Using r2SCAN in the unnamed plane-wave code, we look for the pressure that brings the maximum zone-centre phonon frequency without LO shift of Ba2ZrSnO6 (Fm-3m) to 798 cm⁻¹, within 2 cm⁻¹. Keep in mind, though, that runs are possible at 0, 1.5, 3 and 4.5 GPa and nowhere in between.

First we try 0 GPa. That gives 776 cm⁻¹.

An extreme setting was tried first, and its value is too low. The search therefore moves to the remaining side, starting with 1.5 GPa, which yields 787 cm⁻¹.

Drawing a straight line through the last two points puts the target near 3.0 GPa, so we go to 3 GPa, the closest available setting, and get 798 cm⁻¹.

That result is within the tolerance, and the search ends.